## Selecting a crystal from films that contain potassium by its ionisation energy

Which of 9 films that contain potassium has an ionisation energy of 4.98 eV, within 0.10 eV? To answer this, the ionisation energy was calculated one candidate at a time using r2SCAN in the unnamed code. The following table summarises the band gap of each candidate as known from earlier calculations.

```
candidate         crystal structure                     film  band gap (eV)
KNaSe(110)             half-Heusler                    7.7 Å          2.225
KSbO3(10-11)                    R-3                   18.2 Å          3.206
K3Na2Cl5(110)                     –  11 Å, Na at the surface          4.680
K2SiF6(110)                   Fm-3m                    5.7 Å          7.906
KAgSiO3(001)                   C2/c                   10.0 Å          2.534
KAgSb2S4(100)                    C2                   13.6 Å          1.767
KCaCO3F(11-20)                P-6m2                   12.9 Å          4.685
KBiS2(11-20)                   R-3m                    8.2 Å          2.382
K2ZnCdBi2(11-20)              P-6m2                    9.6 Å          0.869
```

Previous results for films that contain potassium reveal a tendency for a larger band gap to accompany a higher ionisation energy, and the candidates were chosen with this in mind. The search begins with KAgSiO3(001), for which the calculation gives 4.06 eV. The value is below the target, so the search moves to a candidate with a larger band gap. This is KSbO3(10-11), whose band gap is 3.206 eV, and it gives 5.02 eV. This is close enough to the target of 4.98 eV, so this crystal is the one that was sought, found after two runs.